# Screening of point defects in crystals that contain gallium by substitution energy

From a set of 14 point defects in crystals that contain gallium, a crystal with a substitution energy of 1.54 eV, allowing a deviation of 0.20 eV, is to be found. Each candidate is calculated individually in the unnamed code at the r2SCAN level. The change in volume per atom of each candidate, known from earlier calculations, is listed below.

| candidate | crystal structure | defect | change in volume (%) |
|---|---|---|---|
| GaSb | zinc blende | Na-doped, cell of 32 atoms | 1.846 |
| Ga3SbAs2 | P3m1 | Sn-doped, cell of 24 atoms | -0.439 |
| Ga2CuAgTe2Se2 | C2 | Sb-doped, cell of 40 atoms | -0.093 |
| Ga2Ag2TeSe3 | Fmm2 | Mg-doped, cell of 32 atoms | 0.548 |
| ScGa2N3 | P6_3mc | As-doped, cell of 48 atoms | 2.848 |
| Ti2GaN | P6_3/mmc | Al-doped, cell of 32 atoms | 0.174 |
| Ga2Se3 | I4_1md | Sb-doped, cell of 40 atoms | 1.372 |
| GaCuSe2 | I-42d | Te-doped, cell of 32 atoms | 2.382 |
| ScAlGa4N6 | Cm | S-doped, cell of 36 atoms | 3.756 |
| ThGa2 | I4_1/amd | In-doped, +1.6% biaxial strain in the (001) plane, cell of 30 atoms | 0.745 |
| Ba3Al3Ga2 | P6_3/mmc | La-doped, cell of 32 atoms | -1.782 |
| GaAlAs2 | Cm | Si-doped, cell of 36 atoms | -0.256 |
| GaCu6Sn | P-6m2 | Hg-doped, cell of 48 atoms | 0.953 |
| Zn3Ga2Se6 | R3 | As-doped, cell of 33 atoms | -0.376 |

Earlier results for point defects in crystals that contain gallium show that those with a larger change in volume per atom mostly have a higher substitution energy. This is used to guide the choice of candidates. The first candidate is Al-doped Ti2GaN, for which a substitution energy of 0.18 eV is obtained. A larger change in volume per atom is sought in the next candidate because the last result lies below the target. This leads to Na-doped GaSb, with 1.846 %, which gives 1.62 eV. This crystal is therefore accepted as the one looked for, and the search is concluded.